Which of 12 crystals of four elements has an elastic constant C33 of 228.01 GPa, within 20.00 GPa? Candidates are calculated one by one with MACE-MPA-0+D3(BJ) in MACE. Candidates and their volume per atom, from earlier calculations:

```
candidate,volume per atom (Å³)
GaSbI3Cl3 (P3),34.57
LaIn2PO6 (P-3m1),14.37
La2SnPbO6 (R-3),16.22
Mg2TiSnO6 (R3),10.96
RbLiNb2O6 (R3),16.08
ScAlInN3 (P3m1),10.73
TiSnSe2S2 (P3m1),22.27
Sb3AsTe4Se2 (R3m),28.34
Li3NbTe3Se (R3m),31.64
LuNbSi2O8 (I-4m2),10.99
Ga2In3As3P2 (R3m),25.30
CsRbPb2Br6 (P4/mmm),41.65
```

Earlier results for crystals of four elements show that a larger volume per atom mostly goes with a lower elastic constant C33. This guides the choice.

The first candidate is Li3NbTe3Se. Its elastic constant C33 comes out as 18.69 GPa. The last result is below the target, so the search moves to a smaller volume per atom. La2SnPbO6, with 16.22 Å³, gives 97.44 GPa. To bring the value up, the next candidate has a smaller volume per atom: Mg2TiSnO6 (10.96 Å³). It returns 235.61 GPa. The search ends here, after three runs. This crystal is the one sought.